# Bulk modulus of crystals that contain calcium: search for a target value

Which of 11 crystals that contain calcium has a bulk modulus of 150 GPa within 5 GPa? Candidates are calculated one after the other with PBEsol in the unnamed plane-wave code.

Values of formation energy for each candidate, from earlier calculations, are listed below.

| candidate | formation energy (eV/atom) |
|---|---|
| CaSnS2 (Cmmm) | -1.35 |
| CaCu2 (I4/mmm) | 0.04 |
| Ca2Ti2O5 (P4/mmm) | -2.98 |
| Ca2Ti2MnO8 (C2/m) | -2.91 |
| CaMgO4 (P2_1/c) | -1.86 |
| CaAlAsO (P6_3mc) | -1.88 |
| Ca2TaAlO6 (Fm-3m) | -3.11 |
| Ca2MgO3 (P-3m1) | -2.89 |
| CaMgGaAgSe4 (I-4) | -0.92 |
| Ca2In2O5 (Pmm2) | -2.12 |
| Ca3ZrHf2N6 (C2/m) | -1.69 |

Earlier results show that bulk moduli of crystals that contain calcium mostly fall as their formation energies rise. The choice of candidates follows this. Starting with CaMgGaAgSe4, the result is 48 GPa. Since the value is below the target, Ca2Ti2O5 is chosen next for its lower formation energy of -2.98 eV/atom. It yields 152 GPa. This meets the target of 150 GPa, so the search ends with this crystal after two runs.